Determination of the pressure that yields a prescribed lattice parameter c in Ge3SnTe4 (Pmmm)

At which pressure does the lattice parameter c of Ge3SnTe4 (Pmmm) come to 8.466 Å, within 0.004 Å? This is determined below with LDA in SIESTA. The settings considered here are restricted to 0, 0.5, 1 and 2 GPa.

The first run, at 1 GPa, yields 8.445 Å. It is known that pressure usually shortens the lattice parameters. With the current value too low, the calculation was therefore repeated at 0 GPa, which yielded 8.491 Å. From a straight line through the two most recent results, the target is expected at about 0.54 GPa. The run is made at 0.5 GPa, the nearest available setting, and gives 8.468 Å. With this value, the target of 8.466 Å is met within the tolerance, so the search was ended after three runs.